The question here is which of 15 films with (110) faces reaches an ionisation energy of 2.45 eV, give or take 0.20 eV. We calculated the ionisation energy one candidate at a time, using LDA in Quantum ESPRESSO 7.5. We start from the mean nearest-neighbour distances of the candidates, which were calculated before:

| candidate | crystal structure | film | mean nearest-neighbour distance (Å) |
|---|---|---|---|
| YScAl2N4(110) | – | 8 Å, Y at the surface | 2.0414 |
| TiO2(110) | P4_2/mnm | 9.7 Å | 1.8691 |
| MgO(110) | – | 8 Å, Mg at the surface | 1.9076 |
| Sc2InN3(110) | I4/mmm | 6.7 Å | 2.1811 |
| Si4SO7(110) | – | 12 Å, S at the surface | 1.6338 |
| HfSiO4(110) | I4_1/amd | 9.2 Å | 1.7046 |
| CsKO(110) | half-Heusler | 11.7 Å | 2.6196 |
| AlSb(110) | zinc blende | 10.8 Å | 2.6306 |
| Si4SeO7(110) | – | 12 Å, Se at the surface | 1.6455 |
| NbBO4(110) | I4_1/amd | 4.4 Å | 1.5659 |
| B5P3N2(110) | – | 8 Å, N at the surface | 1.7293 |
| ScAlN2(110) | P4/mmm | 10.7 Å | 2.0624 |
| CaF2(110) | fluorite | 9.4 Å | 2.2555 |
| SiO2(110) | rutile | 8.8 Å | 1.7214 |
| Pb2SeS(110) | P4/mmm | 8.9 Å | 2.8685 |

Among films with (110) faces, earlier results show that a lower ionisation energy is mostly found where the mean nearest-neighbour distance is larger. This guided our choice. For Si4SeO7(110), our first candidate, we get an ionisation energy of 6.76 eV. Since this is too high, the next candidate should have a larger mean nearest-neighbour distance. We chose CsKO(110) (2.6196 Å) and got 2.53 eV. That is close enough, so this is the one.